The biaxial strain in the (001) plane at which the mean nearest-neighbour distance of Zr2NbN3 (Immm) reaches 2.2673 Å, within 0.0010 Å, is sought by calculations with PET-MAD-S 1.6 in UPET. No settings other than -1.2, 0, +1.2 and +2.4 % were considered in the runs.

The search is started at +1.2 %, which gives 2.2693 Å. It is known that stretching a crystal usually moves its atoms apart. As the current value is too high, 0 % is run next and gives 2.2641 Å. The search ends without a match. Between the adjacent settings 0 % and +1.2 % the target of 2.2673 Å is crossed, but both results are outside the tolerance. The nearest is +1.2 % with 2.2693 Å, and interpolation suggests about +0.7 %.